This section determines the strain along [110] under uniaxial stress that brings the uniaxial stress of CuPt7 (Fm-3m) to −1.23 GPa within 0.30 GPa. The calculations use PBEsol in VASP. The calculations cover only the settings -1, -0.5, +0.5 and +1 %.

We start the search at −1 %, which gives −2.87 GPa. The value so far is too low. Since more stretching needs more tensile stress, the next run moves to +0.5 %, which gives 1.22 GPa.

Drawing a straight line through the last two results, we expect the target at about −0.40 %. The nearest setting we can use is −0.5 %, which yields −1.36 GPa. The result is close enough to the target of −1.23 GPa, so no further run is needed.